# Picking out one of the crystals of space group Pmmm by its formation energy

Among 9 crystals of space group Pmmm, we look for one with a formation energy of -0.642 eV/atom, within 0.020 eV/atom. We calculate candidates one by one with MACE-MPA-0 in MACE 0.3.16. Earlier calculations give the mean nearest-neighbour distance of each candidate:

| candidate | mean nearest-neighbour distance (Å) |
|---|---|
| GaCu3 | 2.58 |
| AlInSe2 | 2.66 |
| TiNbAl2 | 2.78 |
| Al8CoNi7 | 2.49 |
| TiIrO4 | 1.98 |
| AuPd3Pt | 2.80 |
| Ti2TaAl3 | 2.79 |
| AlAuPt10P2 | 2.52 |
| Ni2CuIr | 2.58 |

Earlier results for crystals of space group Pmmm show that those with a larger mean nearest-neighbour distance mostly have a higher formation energy. We use this to guide the choice. The first candidate is TiIrO4. It gives -1.982 eV/atom. Too low. A larger mean nearest-neighbour distance should help, so we try AlAuPt10P2 (2.52 Å) and get -0.408 eV/atom. Linear estimate: a mean nearest-neighbour distance of about 2.44 Å. Among the remaining crystals, Al8CoNi7 (2.49 Å) comes nearest, and its result is -0.650 eV/atom. So this is the crystal we want. The search takes three runs in total.